We screen 10 films that contain thorium for a density of states near the Fermi level of 0.693 states/eV per atom, allowing 0.030 states/eV per atom, with sequential PBEsol calculations in the unnamed code.

For each candidate, the mean nearest-neighbour distance is known from earlier calculations, as the following table shows.

| candidate | crystal structure | film | mean nearest-neighbour distance (Å) |
|---|---|---|---|
| ThGaRh(10-10) | P-62m | 18.4 Å | 2.73 |
| Th2Sn3Pb3(111) | – | 11 Å, Sn at the surface | 3.25 |
| Th3HfNi4(100) | – | 14 Å, Hf at the surface | 2.66 |
| Th3Sc2Ge10(001) | – | 10 Å, Sc at the surface | 2.69 |
| ThAlRh(10-10) | P-62m | 18.4 Å | 2.74 |
| ThTl3(111) | Cu3Au type | 8.2 Å | 3.25 |
| Th3B2C3(110) | P2/m | 7.8 Å | 2.02 |
| Th3Y(111) | Cu3Au type | 8.6 Å | 3.43 |
| Th4AlGa(101) | – | 9 Å, Ga at the surface | 3.01 |
| Th2ZnCu3(10-11) | – | 10 Å, Zn at the surface | 2.64 |

Among films that contain thorium, earlier results indicate that the mean nearest-neighbour distance and the density of states near the Fermi level mostly rise together, with a larger mean nearest-neighbour distance pointing to a higher density of states near the Fermi level. This guides the search. We start with Th3Sc2Ge10(001) and obtain a density of states near the Fermi level of 0.519 states/eV per atom. This is too low, so we turn to a crystal with a larger mean nearest-neighbour distance: Th4AlGa(101), with a mean nearest-neighbour distance of 3.01 Å, gives 1.188 states/eV per atom. From a straight line through the two most recent results, the target corresponds to a mean nearest-neighbour distance of about 2.77 Å. The closest remaining crystal is ThAlRh(10-10) (2.74 Å), with a result of 0.704 states/eV per atom. This crystal fulfils the criterion, which concludes the search.